## Selection among crystals that contain tantalum by density of states near the Fermi level

Problem: from 14 crystals that contain tantalum, find a crystal with a density of states near the Fermi level of 0.408 states/eV per atom (tolerance 0.030 states/eV per atom). The density of states near the Fermi level is computed with SCAN in VASP for one candidate at a time. The structures were not relaxed with the method used here but were obtained earlier with r2SCAN. The mean atomic mass of each candidate is known beforehand. The values are:

| candidate | structure | mean atomic mass (u) |
|---|---|---|
| TaRh6Mo | P-6m2 | 111.80 |
| HfTa2Nb2C5 | R3m | 78.63 |
| Ta2NbMoC2 | P3m1 | 95.80 |
| TaSi2C3 | I-4m2 | 45.53 |
| HfTa2Nb2Ge5 | R3m | 108.94 |
| TaNbN2 | Imm2 | 75.47 |
| Ta3Cu4 | I4/mmm | 113.86 |
| TaAlW4Mo2 | P4/mmm | 141.90 |
| Ta2VMoC2 | P3m1 | 88.80 |
| TaVN2 | Imm2 | 64.98 |
| Ta2WMoP4 | Pmm2 | 95.70 |
| TiTaNbN3 | Amm2 | 60.62 |
| ZrTaNb2N4 | Pmm2 | 64.25 |
| TiTaRu2 | Heusler | 107.74 |

Among crystals that contain tantalum, earlier results show a common trend: the higher the mean atomic mass, the higher the density of states near the Fermi level, in most cases. This trend directs the search.

1. The first candidate is Ta3Cu4. Its density of states near the Fermi level comes out as 0.688 states/eV per atom.
2. A candidate with a lower mean atomic mass should bring the value down. The next one is HfTa2Nb2C5, whose mean atomic mass is 78.63 u, and it gives 0.272 states/eV per atom.
3. Linear estimate from the last two results: the target should lie at a mean atomic mass near 90.15 u. The closest remaining candidate is Ta2VMoC2, with 88.80 u. Its result is 0.417 states/eV per atom.

The search ends here after three runs: this crystal meets the target.